### Determination of the number of layers at which GaS (P6_3/mmc) reaches a target ionisation energy

Objective: find the number of layers at which the ionisation energy of GaS (P6_3/mmc) reaches 6.0 eV within 0.1 eV. Each run is a revPBE+D3 calculation in GPAW. Structures used in these calculations had been relaxed with PBE+D3(BJ). Runs are available only at the following settings: 1, 2, 3 and 4 layers.

At 3 layers, the calculated value is 5.6 eV. The value is too low, and the direction of change is not yet known. A second run at 2 layers gives 5.7 eV. The target has not yet been reached in the direction of the last step, so the setting is moved further, to 1 layer. Result: 6.0 eV. This meets the target within the tolerance, which concludes the search.